**Finding the strain along [1-100] under uniaxial stress that gives BaSi2 (P6/mmm) a chosen transverse strain**

At which strain along [1-100] under uniaxial stress does the transverse strain of BaSi2 (P6/mmm) come to 0.5 %, within 0.1 %? This is answered with PBEsol in VASP 6.6.1. Values can be obtained at -1, -0.5, +0.5 and +1 %, but not in between.

The search starts at +0.5 %. This gives -0.2 %. The next run uses -0.5 % and gives 0.2 %. This choice follows from the last result, which was too low, and from the fact that a crystal that is stretched in one direction usually shrinks across it. A straight line through the last two runs reaches the target at about -1.25 %. The nearest setting available is -1 %. It gives 0.5 %. This lies close enough to the target of 0.5 %. The search stops after three runs.